### Finding a crystal with a given formation energy among crystals that contain lanthanum

Goal: a formation energy of -2.4835 eV/atom (tolerance 0.1000 eV/atom) among 10 crystals that contain lanthanum. Method: PBEsol in the unnamed code, one candidate per run.

Known mean atomic mass of the candidates:

| candidate | structure | mean atomic mass (u) |
|---|---|---|
| K2La2Si3O10 | I4/mmm | 35 |
| La3AgIr8 | R3m | 172 |
| LaPt2 | cubic Laves | 176 |
| La3SnO | Pm-3m | 110 |
| Cs2LiLaBr6 | Fm-3m | 89 |
| LaOF | half-Heusler | 58 |
| LaLuIn2O6 | R32 | 64 |
| La2HSeSF | P-6m2 | 68 |
| La3AgAu3Sn4 | Cm | 145 |
| LaAlO3 | cubic perovskite | 43 |

To choose among the candidates, I rely on earlier results for crystals that contain lanthanum, which show that those with a higher mean atomic mass mostly have a higher formation energy.

I started with La2HSeSF and obtained -2.3424 eV/atom.

The result is above the target. Next came LaOF, with a lower mean atomic mass of 58 u, which gave -3.8367 eV/atom.

By a linear estimate from the last two results, the target corresponds to a mean atomic mass near 67 u. The closest candidate left is LaLuIn2O6, at 64 u. It gave -2.4560 eV/atom.

The calculation for LaLuIn2O6 gave -2.4560 eV/atom, which meets the target of -2.4835 eV/atom. The search took three runs.